# The pressure required for a chosen lattice parameter b in Ti2SiGe (Pmmm)

We wish to determine the pressure for which Ti2SiGe (Pmmm) has a lattice parameter b of 3.7629 Å, allowing a tolerance of 0.0040 Å. Each trial is a calculation with PBE, carried out in VASP. Calculations are available only at the following settings: 0, 5, 10 and 15 GPa.

The calculation at 0 GPa, our starting point, gives 3.7917 Å. We know from physics that pressure usually shortens the lattice parameters. With the present value too high, the appropriate next setting is 10 GPa, and the calculation there gives 3.7495 Å.

From a linear estimate based on the last two runs, the target should be reached at about 6.8 GPa. The run at 5 GPa, the nearest possible setting, gives 3.7708 Å. Between the neighbouring settings 5 GPa and 10 GPa the result passes through the target value 3.7629 Å, but neither setting brings it within the tolerance. The best available choice is 5 GPa, which gives 3.7708 Å. A linear estimate between the two results places the target near 6.9 GPa.